Finding the biaxial strain in the (10-10) plane for a target minimum direct gap in BaAlSiH (P3m1)

We look for the biaxial strain in the (10-10) plane at which BaAlSiH (P3m1) has a minimum direct gap of 1.13 eV. A deviation of up to 0.01 eV is accepted. The calculations use PBEsol in VASP. The available settings are limited to 0, +1, +2 and +3 %.

The first setting tried is 0 %. The calculation gives 1.21 eV. With the starting setting at the edge of what is available and its result above the target, the search can only proceed in one direction. It moves to +2 %, where the calculation returns 1.07 eV. A linear estimate from the last two runs puts the target near +1.1 %. The closest setting that can be used is +1 %. The run there gives 1.13 eV. That meets the target of 1.13 eV. No further runs are needed.